Pressure as a means of setting the lattice parameter b of Ti8CN3 (P2/m)

The following runs, performed with PBEsol in VASP, seek the pressure that brings the lattice parameter b of Ti8CN3 (P2/m) to 3.0165 Å, with a tolerance of 0.0020 Å. Calculations are available only at the following settings: 0, 3, 6, 9 and 12 GPa.

The first run, at 0 GPa, gives 3.0306 Å. So far the result is too high. It is known that pressure usually shortens the lattice parameters. The search therefore moves to 6 GPa, which yields 3.0055 Å. A linear estimate based on the last two results places the target near 3.4 GPa. The closest setting that can be used is 3 GPa, and it yields 3.0179 Å. This value meets the target of 3.0165 Å within the tolerance, which concludes the search.